The task is to find the biaxial strain in the (110) plane that brings the volume per atom of Ba2NbSnO6 (P4/mmm) to 14.694 Å³, within 0.030 Å³, with PET-OMat-S calculations in UPET. Runs could be performed at -0.8, 0, +0.8 and +1.6 % and at no other settings.

The first run, at 0 %, gives 14.848 Å³.

It is known that stretching a crystal usually gives it more volume. As the current value is too high, the next run uses -0.8 % and gives 14.674 Å³. This lies within the tolerance, and the search ends after two runs.